The question is which of 11 crystals of four elements reaches a formation energy of -2.2155 eV/atom, to within 0.1000 eV/atom. Each candidate is calculated separately with PBE, using VASP 6.6.1. We already know the mean atomic mass of each candidate. These values are listed here.

```
candidate	mean atomic mass (u)
BaSr3Mn4O12 (P-6m2)	41
NaAlMo2O8 (P2)	31
KLuTi2O6 (Amm2)	41
Ba2CaTi3O9 (Amm2)	40
Zr3TiNb2N6 (Pm)	49
Hf4Te3SO20 (Pm)	52
AlGa3As3P (Cm)	61
MgAl2SnO6 (R32)	29
LuY2Fe3Ge6 (Cmmm)	80
Nd3GaFeSe7 (P6_3)	93
HfTi3Si3Ge (Pm)	60
```

To decide which candidate to try, we use what is known about crystals of four elements. Earlier results show that those with a higher mean atomic mass mostly have a higher formation energy. Starting with MgAl2SnO6, we obtain -2.4007 eV/atom. This is too low, so the next candidate should have a higher mean atomic mass. We take NaAlMo2O8, whose mean atomic mass is 31 u. It gives -2.1675 eV/atom. The value is within the tolerance. This crystal is therefore the one sought, and the search ends after two runs.